This entry looks for the share of Y replaced by Bi at which LaY3Se4 (Pm-3m) has a density of 8.0 g/cm³, within 0.1 g/cm³. The runs use LDA in VASP. Runs are available only at 0, 33.3, 66.7 and 100 %.

Starting at 0 % gives a value of 6.3 g/cm³. An extreme setting was tried first. The value it gave was too low. Only one direction is left open. With 33.3 %, the value is 6.9 g/cm³. A straight line through the last two runs reaches the target at about 94 %. The nearest available setting is 100 %. It gives 8.1 g/cm³. That is within the allowed distance from 8.0 g/cm³. The search is complete.